Which biaxial strain in the (001) plane brings the density of Ni2Pd2SiGe3 (Pm) to 8.176 g/cm³ within 0.010 g/cm³? Runs with PBEsol in SIESTA 5.4.2 answer this. Calculations exist for 0, +1.2, +2.4 and +3.6 % and for no other settings.

At 0 %, the first run gives 8.362 g/cm³. The current value is too high, and stretching a crystal usually lowers its density. We therefore try +2.4 % and get 8.208 g/cm³.

The value moved toward the target but stopped short. At +3.6 %, further on, it is 8.141 g/cm³. Neighbouring settings +2.4 % and +3.6 % bracket the target of 8.176 g/cm³. Neither result is close enough. The nearer one is +2.4 %, with 8.208 g/cm³. A straight line between them meets the target at about +3.0 %.

All runs described above are listed here in order.

| strain (%) | density (g/cm³) |
|---|---|
| 0 | 8.362 |
| 2.4 | 8.208 |
| 3.6 | 8.141 |